We look for the biaxial strain in the (0001) plane that brings the band gap of Al2GaInSb4 (P3m1) to 0.69 eV, to within 0.01 eV, with HSE06 calculations run in PySCF. Structures were relaxed beforehand with PBEsol. The available settings are -3, -2, -1 and 0 %, and no others.

We start at 0 % and obtain 0.51 eV. Since the first run, at an extreme setting, came out too low, the search can only move in one direction. -1 % is next and yields 0.62 eV. A straight line through the last two runs reaches the target near -1.6 %. The nearest available setting is -2 %, which gives 0.70 eV. The result is close enough to 0.69 eV, and the search ends here.